Target volume per atom for K2MoBr3Cl3 (R3m): search over strain along [0001] under uniaxial stress

For K2MoBr3Cl3 (R3m), the strain along [0001] under uniaxial stress giving a volume per atom of 30.923 Å³ within 0.010 Å³ is located by calculations with PET-OMat-S in UPET. Runs can be performed at -2.25, -1.5, -0.75 and 0 %, and at no other setting.

Run 1 is made at -1.5 % and gives 30.827 Å³. It is known that stretching a crystal usually gives it more volume. As the value was too low, the search moved to 0 %, and the result was 31.030 Å³. A linear estimate based on the last two runs points to about -0.79 %, and the nearest available setting, -0.75 %, yields 30.921 Å³. This meets the target within the tolerance. In total, three runs were needed.